## Screening films with (110) faces for a given ionisation energy

Which of 14 films with (110) faces has an ionisation energy of 3.2 eV, within 0.2 eV? We answer this by calculating the ionisation energy of one candidate after another with PBEsol in Quantum ESPRESSO.

The mean nearest-neighbour distance of each candidate is known from earlier calculations and is listed below.

| candidate | crystal structure | film | mean nearest-neighbour distance (Å) |
|---|---|---|---|
| Mg2P2O7(110) | C2/m | 5.0 Å | 1.6262 |
| BN(110) | zinc blende | 7.6 Å | 1.5099 |
| Y2Sc2InN5(110) | I4mm | 7.0 Å | 2.2272 |
| CsKS(110) | half-Heusler | 13.7 Å | 3.2428 |
| LaTaN2O(110) | Fmmm | 5.6 Å | 2.0289 |
| MgZnO2(110) | P4/mmm | 10.6 Å | 2.1113 |
| Ge2N2O(110) | Cmc2_1 | 14.8 Å | 1.7820 |
| ScAsO4(110) | I4_1/amd | 7.1 Å | 1.7869 |
| PtSnS4(110) | Imma | 7.6 Å | 2.3613 |
| ScAlN2(110) | P4/mmm | 8.6 Å | 2.0650 |
| YSc4N5(110) | I4/mmm | 4.6 Å | 2.1305 |
| AlN(110) | rock salt | 8.6 Å | 1.9447 |
| CsKSiF6(110) | F-43m | 12.1 Å | 1.9583 |
| CuCl(110) | zinc blende | 5.6 Å | 2.2429 |

Earlier results for films with (110) faces show that those with a larger mean nearest-neighbour distance mostly have a lower ionisation energy. This guides the choice of candidates.

For BN(110), the first candidate, the ionisation energy comes out as 6.6 eV. Being above the target, the result calls for a larger mean nearest-neighbour distance. The next candidate, PtSnS4(110) at 2.3613 Å, gives 5.8 eV. This is above the target, so a crystal with a larger mean nearest-neighbour distance is next: CsKS(110), with 3.2428 Å. It gives 3.3 eV. The search is thus complete after three runs, with this crystal as the result.